## A hunt through crystals that contain ruthenium for a given mean nearest-neighbour distance

There are 10 crystals that contain ruthenium to choose from. We want one with a mean nearest-neighbour distance of 2.5876 Å, give or take 0.0100 Å. Each candidate is calculated in turn with r2SCAN in the unnamed plane-wave code. Here are the candidates with their mean atomic mass, which is already known.

```
candidate    structure  mean atomic mass (u)
IrRu            P4/mmm                   147
TaNbRuW          F-43m                   140
TaAlNiRu          P4mm                    92
Ta4Cr3RuN4        I4mm                    86
MnRu2Ge        Heusler                    82
VRuGe            P-6m2                    75
CuRu3           P4/mmm                    92
NbCuRhRu          P4mm                    90
CoNiPdRuSi8        R3m                    46
NbCo3Ru3Mo          Pm                    84
```

Earlier results give a useful hint, at least for crystals that contain ruthenium. The mean atomic masses and mean nearest-neighbour distances mostly move together. So a candidate with a higher mean atomic mass likely has a larger mean nearest-neighbour distance.

We start with TaNbRuW. The result is 2.7561 Å. To bring the value down, we need a lower mean atomic mass. TaAlNiRu has 92 u and gives 2.5942 Å. This is the crystal the search was looking for.